Using r2SCAN in GPAW, we will search for the share of Al replaced by In at which the Young's modulus of AlP (zinc blende) comes to 88 GPa, allowing a deviation of 2 GPa. For this question, the allowed settings are 0, 25, 50, 75 and 100 %. A run at any other setting is not possible.

Starting at 25 %, the result is 118 GPa. That is too high. With only one run, we do not yet know which way to go, so a second run is made at 50 %. It gives 107 GPa. Next, we draw a straight line through the last two points. It meets the target near 93 %, so we run at 100 %, the closest setting, and get 89 GPa. We are now within the tolerance, which ends the search after three runs.